Which value of the share of Sb replaced by Bi brings Sb2S3 (C2/m) to the wanted lattice parameter b

To see where the lattice parameter b of Sb2S3 (C2/m) comes to 3.85 Å within 0.01 Å, I varied the share of Sb replaced by Bi and calculated each case with r2SCAN+D3(BJ) in VASP 6.6.1. Of all the settings, only 0, 25, 50, 75 and 100 % are open to me for runs.

The first calculation was at 100 %. It came out at 3.90 Å.

The value from my first run was too high, and that run had used the last setting available in that direction. That left one side only, so I tried 50 % and got 3.85 Å.

This meets the target of 3.85 Å within the tolerance, and I ended the search after two runs.